**Finding the biaxial strain in the (001) plane that gives TaV2 (cubic Laves) a chosen volume per atom**

The question is which biaxial strain in the (001) plane brings the volume per atom of TaV2 (cubic Laves) to 15.57 Å³, within 0.02 Å³. Runs with PBE in the unnamed code are used to find it. Each calculation must use one of the settings 0, +1.2, +2.4 and +3.6 %. Settings outside this list are not available.

The first run, at +1.2 %, gives 15.24 Å³. The value obtained so far was too low. It is known that stretching a crystal usually gives it more volume. The next run therefore used +2.4 %, on the side this points to. It gave 15.39 Å³.

The last two runs suggest, by a linear estimate, a setting of about +3.8 %. The closest available one is +3.6 %. It gives 15.56 Å³. This result lies within the tolerance, so the search ends here.